## Dependence of the lattice parameter a of In4I2BrCl (Cm) on pressure

The question is which pressure brings the lattice parameter a of In4I2BrCl (Cm) to 15.29 Å, within 0.01 Å. It is answered by PBEsol calculations carried out with the unnamed plane-wave code. Runs are available at 0, 0.5, 1 and 1.5 GPa and at no intermediate or further settings.

Starting at 0.5 GPa, the calculated value is 15.18 Å.

So far the result is too low. From physics, pressure usually shortens the lattice parameters. Accordingly, 0 GPa was run next, and it gave 15.29 Å.

This meets the target within the tolerance. The search stops here, with two runs made in total.